Screening crystals that contain phosphorus for a target minimum optical phonon frequency

Which of these 10 crystals that contain phosphorus has a minimum optical phonon frequency of 151 cm⁻¹, within 4 cm⁻¹? We calculate the minimum optical phonon frequency one candidate at a time, using r2SCAN in VASP 6.6.1. The table lists the known mean atomic mass of each candidate.

| candidate | mean atomic mass (u) |
|---|---|
| Ga4As3P (Amm2) | 67 |
| In2SbP (P3m1) | 96 |
| Al4AsP3 (Pmm2) | 34 |
| GaB2PN2 (P3m1) | 25 |
| Pt2P (antifluorite) | 140 |
| Al2GaAs2P (I-4m2) | 51 |
| Al3SbAsP (Cm) | 51 |
| SrP2 (I4/mmm) | 50 |
| Mg3P2 (P-3m1) | 27 |
| BaPb2P2 (P-3m1) | 123 |

The choice follows a trend seen in earlier results. For crystals that contain phosphorus, those with a higher mean atomic mass mostly have a lower minimum optical phonon frequency.

1. First candidate: Al2GaAs2P. Its minimum optical phonon frequency is 94 cm⁻¹.
2. The value falls short. A crystal with a lower mean atomic mass should help. Mg3P2, at 27 u, gives 149 cm⁻¹.

This crystal fits the target 151 cm⁻¹. The search ends here, after two runs.